# Exercise: tuning the in-plane stress of Hg4Se3S (P3m1) through the biaxial strain in the (0001) plane

Exercise: find the biaxial strain in the (0001) plane for which the in-plane stress of Hg4Se3S (P3m1) equals 0.94 GPa to within 0.20 GPa. We use PET-OMAD-S, as implemented in UPET. The allowed settings are -2.4, -1.2, +1.2 and +2.4 %, and no others.

A first calculation at −2.4 % yields −1.93 GPa. Physics helps here: more stretching needs more tensile stress. The current value is too low. So we move to −1.2 %. Its result is −0.97 GPa. A straight line through the last two runs reaches the target at about +1.2 %. The nearest available setting is +1.2 %. It gives 0.98 GPa. This lies within the tolerance, so we are done.